Among 14 films with (100) faces, we looked for a crystal whose minimum direct gap came to 1.9 eV, to within 0.1 eV, running r2SCAN in the unnamed code for one candidate at a time.

Here is the mean nearest-neighbour distance for each candidate, as known from earlier calculations.

```
candidate           crystal structure    film  mean nearest-neighbour distance (Å)
Ba2Cu2O3(100)                    C2/m  19.4 Å                                1.984
ZnHg2TeS2(100)                   Imm2   4.3 Å                                2.389
CuSbS2(100)                      Pnma  15.0 Å                                2.335
Ag3PSe4(100)                   Pmn2_1  15.7 Å                                2.368
CO2(100)                     P4_12_12   9.9 Å                                1.314
SrCaTi2O6(100)                  I-42m   8.1 Å                                1.984
Sn2Te5(100)                      C2/m   5.8 Å                                2.833
In2CuAgTe2Se2(100)                 C2  12.2 Å                                2.543
Mg2Zn2HgSe5(100)                I-4m2   8.3 Å                                2.467
HfO2(100)                    P4_2/nmc   8.9 Å                                2.050
SrHfO3(100)                      Pnma   5.8 Å                                2.075
PaSb2(100)                     P4/nmm   8.6 Å                                3.038
MgZn4S5(100)                     Imm2   5.7 Å                                2.287
AlGa2As3(100)                    Imm2   6.0 Å                                2.438
```

Among films with (100) faces, earlier results showed a larger mean nearest-neighbour distance mostly going with a smaller minimum direct gap, and that guided which candidate we picked.

We picked PaSb2(100) to start with, and it came out at 0.3 eV. The value was too low. Next came Mg2Zn2HgSe5(100), a crystal with a smaller mean nearest-neighbour distance (2.467 Å), and it gave 1.7 eV. From the last two results, a straight line gave about 2.385 Å as the mean nearest-neighbour distance to aim for. Among the remaining crystals ZnHg2TeS2(100) was closest, at 2.389 Å, and it gave 1.9 eV. This was the crystal we wanted, so we stopped there.